# Screening point defects in crystals that contain molybdenum by change in volume per atom

Which of 11 point defects in crystals that contain molybdenum had a change in volume per atom of -0.994 %, within 0.090 %? We calculated one candidate after another with PBE+D3(BJ) in VASP 6.6.1.

Each candidate's distance to the site's neighbours, taken from earlier calculations, is given in the table.

\begin{tabular}{lrrr}
\hline
candidate & crystal structure & defect & mean distance to neighbours (Å) \\
\hline
ReMoSe2S2 & C2/m & 12.5\% Sb & 2.77 \\
NbMoSe2S2 & P-6m2 & 25\% Cl & 2.54 \\
NbMoS4 & P-6m2 & 6.25\% Bi & 2.94 \\
NbMoSe4 & P-6m2 & V-doped, cell of 24 atoms & 2.49 \\
WMo2S6 & Cm & V-doped, cell of 27 atoms & 2.35 \\
TiMoTe2S2 & P-6m2 & Sb-doped, cell of 24 atoms & 2.79 \\
Mo2Se3S & P3m1 & P-doped, cell of 24 atoms & 2.42 \\
NbW2MoSe8 & P3m1 & N-doped, cell of 36 atoms & 2.01 \\
WMoS4 & P-6m2 & 6.25\% As, −3\% biaxial strain in the (0001) plane & 2.57 \\
W2Mo2Se3S5 & P3m1 & As-doped, cell of 36 atoms & 2.54 \\
TiMo3Te8 & Pm & 6.25\% Bi & 2.89 \\
\hline
\end{tabular}

The choice was guided by earlier results for point defects in crystals that contain molybdenum: a larger distance to the site's neighbours mostly went with a larger change in volume per atom.

For the first candidate, NbMoS4 with 6.25% Bi, the change in volume per atom came out as 2.114 %.

Too high: the next choice was V-doped WMo2S6, whose distance to the site's neighbours was smaller at 2.35 Å. The result was -1.532 %.

The linear estimate pointed to a distance to the site's neighbours of about 2.44 Å. Among the remaining candidates, P-doped Mo2Se3S was nearest with 2.42 Å, and it gave -0.945 %.

This was the crystal being looked for, and the search ended there.